### A search for a set minimum direct gap across crystals of space group R-3 that contain oxygen

Goal: pick, from 12 crystals of space group R-3 that contain oxygen, a crystal with a minimum direct gap of 1.426 eV within 0.090 eV. The minimum direct gap comes from PBE runs in VASP, one candidate at a time.

We already know the formation energy of each candidate from earlier calculations, listed here.

| candidate | formation energy (eV/atom) |
|---|---|
| NaSbO3 | −1.648 |
| HfSn3O8 | −2.010 |
| KSbO3 | −1.640 |
| LiSbO3 | −1.694 |
| ZnHgC2O6 | −1.195 |
| Na2MgSi2O6 | −2.328 |
| NiSnO3 | −1.190 |
| AlCuC2O6 | −1.561 |
| MoSiH2O6 | −1.515 |
| Y2AlGaO6 | −2.975 |
| La2GaInO6 | −2.568 |
| TaAg2AsO6 | −1.311 |

The choice draws on earlier results for crystals of space group R-3 that contain oxygen: where the formation energy is higher, the minimum direct gap is mostly smaller.

The search begins with HfSn3O8. Its minimum direct gap comes out at 1.820 eV. Above target. Next comes LiSbO3, with a higher formation energy (−1.694 eV/atom), and the result is 3.008 eV. Contrary to the guiding rule, LiSbO3 lands further from the target. The formation energy does not decide the outcome alone, and we go on. To bring the value down, we pick a crystal with a higher formation energy, NiSnO3 at −1.190 eV/atom. It gives 0.850 eV. Fitting a straight line to the last two points gives a formation energy of roughly −1.325 eV/atom. Of the remaining crystals, TaAg2AsO6 comes closest at −1.311 eV/atom. It yields 1.384 eV. This crystal meets the target of 1.426 eV, so the search ends after four runs.